At which pressure does the volume per atom of Na5PF2 (P4/mmm) come to 15.971 Å³, to within 0.300 Å³? This question is addressed through r2SCAN+D3(BJ) calculations carried out in VASP. Calculations can be carried out only at the following settings: 0, 3, 6, 9 and 12 GPa.

The initial run was made at 0 GPa and produced 19.783 Å³.

Because pressure lowers the volume per atom, a value that is too high indicates which side of the range to pursue. The run at 6 GPa was chosen on that basis and yields 16.089 Å³.

This value agrees with the target of 15.971 Å³ within the tolerance, and the search ends here.